Target: a surface energy of 2.087 J/m², within 0.070 J/m². Candidates: 15 films that contain tin. Method: r2SCAN in VASP, one calculation at a time.

We start from known values. Earlier calculations give the following mean nearest-neighbour distance for the candidates:

```
candidate,crystal structure,film,mean nearest-neighbour distance (Å)
GeSn(100),C2/m,8.1 Å,2.66
Ni3Sn(111),Cu3Au type,8.5 Å,2.53
CuAg2Sn(100),Pmmn,6.9 Å,2.83
KSnAs(10-10),P6_3mc,3.6 Å,2.80
LiCdPtSn(110),F-43m,4.6 Å,2.77
Ge2SnN4(010),P2_1/m,4.8 Å,1.83
GeSnO4(100),P-42_1m,9.2 Å,1.89
BaAu2Sn2(100),P4/nmm,7.1 Å,2.93
PtSn(10-10),NiAs type,14.3 Å,2.71
Ge4SnTe4Se(11-20),R3m,4.2 Å,2.73
GeSnSb2Te5(010),Cm,9.3 Å,2.85
Si2SnN4(010),P2_1/m,6.1 Å,1.72
Ag2Pd3Sn(010),C2/m,6.2 Å,2.74
Cu2AgSn(11-20),P-6m2,4.1 Å,2.50
AuSn4(110),Ccce,5.7 Å,2.78
```

For films that contain tin, a larger mean nearest-neighbour distance mostly goes with a lower surface energy. We use this to pick the next candidate.

For Ge4SnTe4Se(11-20), the first candidate, the calculation gives 0.221 J/m². The last result is too low. So a crystal with a smaller mean nearest-neighbour distance is next: Si2SnN4(010), with 1.72 Å. It gives 2.110 J/m². This crystal matches the target 2.087 J/m². The search stops after two runs.